## Tuning the ionisation energy of Li5NCl2 (R-3m) by thickness of a film with (11-20) faces

Using VASP 6.6.1 with r2SCAN, we searched for the thickness of a film with (11-20) faces that brought the ionisation energy of Li5NCl2 (R-3m) to 3.11 eV, within a tolerance of 0.02 eV. Only the settings 3.6, 5.4, 7.2 and 9 Å were available for the calculations.

We started at 9 Å and obtained 3.60 eV. With the first result too high at an end of the available range, all remaining candidates lay on a single side. 5.4 Å was tried next and gave 3.23 eV. The previous step moved toward the target without reaching it. A run further along, at 3.6 Å, yielded 3.12 eV. With this value within the tolerance, the search ended.